# Target density: a search among crystals that contain rhodium

Which of the 13 crystals that contain rhodium has a density of 12.8 g/cm³, to within 0.2 g/cm³? The density is calculated for one candidate at a time with LDA in VASP.

The table below gives the known mean atomic mass of every candidate.

| candidate | structure | mean atomic mass (u) |
|---|---|---|
| AlRh | CsCl type | 65 |
| Pt5Rh3 | I4/mmm | 161 |
| PtRh2Ru3 | P3m1 | 117 |
| RhSb3 | Im-3 | 117 |
| CuRh | Cmmm | 83 |
| RhRu | R-3m | 102 |
| Al2PtRh | P4/mmm | 88 |
| TaCoRhRu | Pmmm | 111 |
| NiCuRh2 | Cm | 82 |
| RhRu | P3m1 | 102 |
| Fe3RhN | Pm-3m | 57 |
| NiRhRu2 | P3m1 | 91 |
| CuRh2 | I4/mmm | 90 |

Earlier results for crystals that contain rhodium show that those with a higher mean atomic mass mostly have a higher density, and this guides the choice of the next candidate.

1. The calculation for Pt5Rh3, the first candidate, yields a density of 18.7 g/cm³.
2. Since the value is too high, RhRu (R-3m) is tried next because of its lower mean atomic mass of 102 u. Its result is 12.9 g/cm³.

This crystal meets the target of 12.8 g/cm³, which concludes the search after two runs.